Searching point defects in crystals that contain silicon for a given substitution energy

Which crystal, of 8 point defects in crystals that contain silicon, reaches a substitution energy of 0.912 eV, within 0.050 eV? Candidates are calculated singly with AM05 in VASP. Earlier calculations give the change in volume per atom of each candidate:

```
candidate,crystal structure,defect,change in volume (%)
TiTa2Si2,P4/mbm,"Sb-doped, cell of 30 atoms",2.227
SiGe2,P3m1,"Sb-doped, cell of 24 atoms",2.795
Si7Ge5,R3,"Sb-doped, cell of 24 atoms",2.093
SiGe2Sn,R3m,"Sb-doped, cell of 28 atoms",0.484
SiGe3,P-6m2,"P-doped, cell of 32 atoms",-0.688
CoSi2,fluorite,"Cu-doped, cell of 24 atoms",1.113
Si3Ge4Sn,Amm2,"Sb-doped, −2% biaxial strain in the (001) plane, cell of 32 atoms",0.351
SiGe,Cm,"Mg-doped, cell of 32 atoms",0.540
```

In earlier results for point defects in crystals that contain silicon, change in volume per atom and substitution energy mostly rise together. A candidate with a larger change in volume per atom is therefore expected to have a higher substitution energy.

For Sb-doped TiTa2Si2, the first candidate, the substitution energy comes out as 2.745 eV. Since the value is too high, P-doped SiGe3 is tried next for its smaller change in volume per atom of -0.688 %. It gives 0.273 eV. By a straight line through the two latest results, the target lies near a change in volume per atom of 0.066 %. Sb-doped Si3Ge4Sn, at 0.351 %, is nearest and gives 0.491 eV. The last two results, joined by a straight line, reach the target at a change in volume per atom of about 2.358 %. Of those left, Sb-doped Si7Ge5 (2.093 %) is closest. It gives 0.923 eV. This is the crystal that was looked for, so the search ends.